Finding the pressure that gives HfN (rock salt) a wanted lattice parameter a

The task in this entry is to find the pressure at which the lattice parameter a of HfN (rock salt) comes to 4.4222 Å, with a tolerance of 0.0040 Å. I use r2SCAN in VASP. I can only run calculations at the following settings: 0, 5, 10 and 20 GPa.

Beginning with 0 GPa, I get 4.5115 Å. I next try 5 GPa, because the current value is too high and pressure usually shortens the lattice parameters. The run gives 4.4866 Å. On a straight line through the last two runs the target lies at about 17.9 GPa, so I go to 20 GPa, the nearest setting on offer. It gives 4.4215 Å. This is within the tolerance, so I stop here.